**CaHfN2 (R-3m): finding the share of Hf replaced by Zr that gives the wanted lattice parameter a**

Here we look for a share of Hf replaced by Zr that brings the lattice parameter a of CaHfN2 (R-3m) to 3.2923 Å. The tolerance is 0.0010 Å. The runs use HSE06 in the unnamed plane-wave code. Only a fixed set of settings can be run: 0, 33.3, 66.7 and 100 %.

We start at 100 %. The result is 3.2997 Å. Since the first setting was at the end of the list and gave a value that is too high, the remaining settings all lie on one side. We take 33.3 %. The result is 3.2857 Å.

A straight line through the last two points meets the target at roughly 65 %. So we try 66.7 % next. The result is 3.2927 Å. That is within the tolerance, so the search stops here.